Picking from sheets that contain indium the crystal closest to a target band gap

Question: which of 11 sheets that contain indium has a band gap of 1.95 eV, within 0.08 eV? We calculate the band gap with PBE+D3(BJ) in CP2K, one candidate at a time.

For every candidate, the mean nearest-neighbour distance is available from earlier calculations. They are listed below.

| candidate | mean nearest-neighbour distance (Å) |
|---|---|
| GaInSe2 | 2.581 |
| InSb3Te6 | 3.000 |
| In3Te4 | 2.947 |
| GaInTe2 | 2.708 |
| In8Te2Se5S | 2.672 |
| In4TeS3 | 2.588 |
| LiInCl4 | 2.519 |
| In4TeSe2S | 2.650 |
| In2Te2S | 2.807 |
| InSb3S6 | 2.647 |
| GaInS2 | 2.451 |

Earlier results for sheets that contain indium show that those with a larger mean nearest-neighbour distance mostly have a smaller band gap. That guides the choice here.

1. InSb3S6 first. Its band gap is 0.89 eV.
2. Too low, so we go to a smaller mean nearest-neighbour distance: GaInS2 (2.451 Å), which gives 1.97 eV.

That settles it. This crystal is the one looked for.